# Which biaxial strain in the (001) plane yields the wanted band gap for GaAlSb2 (P-4m2)

The band gap of GaAlSb2 (P-4m2) should come to 0.28 eV, within 0.01 eV. The biaxial strain in the (001) plane that achieves this is sought with PBEsol in FLEUR. At 0, +0.75, +1.5 and +2.25 % a run is possible, and at no other setting.

A first calculation at 0 % returns 0.41 eV. Already at an end of the range, the first run gave a value that is too high. That leaves settings on one side only. Next is +1.5 %, which gives 0.28 eV. This lies within the tolerance. Done in two runs.